The task is to find the thickness of a film with (100) faces at which WO2 (rutile) has a surface energy of 2.310 J/m², within 0.005 J/m². Calculations with LDA in SIESTA 5.4.2 provide the answer. You can run the calculation only at 4.9, 7.4, 9.9 and 12.3 Å.

A first calculation at 4.9 Å gives 2.480 J/m². The first value is too high, and the setting behind it already lies at the edge of the range. The remaining candidates all lie on one side, and 9.9 Å comes next. It yields 2.322 J/m².

The value moved toward the target but did not reach it. You continue to 12.3 Å and get 2.310 J/m². The value is within the tolerance, and the search ends after three runs.